**Finding the biaxial strain in the (001) plane that gives SnO (P4/nmm) a chosen volume per atom**

The question is at which biaxial strain in the (001) plane the volume per atom of SnO (P4/nmm) reaches 16.462 Å³, within 0.020 Å³. Calculations with LDA in SIESTA answer it. The calculations cover only the settings -2.25, -1.5, -0.75 and 0 %.

At 0 %, the first run gives 16.947 Å³. So far the value is too high. It is known that stretching a crystal usually gives it more volume. The search therefore moves to -0.75 %, which gives 16.796 Å³. A straight line through the last two points crosses the target at about -2.41 %. The run at -2.25 %, the nearest setting, gives 16.451 Å³. The result is close enough to the target. The search took three runs.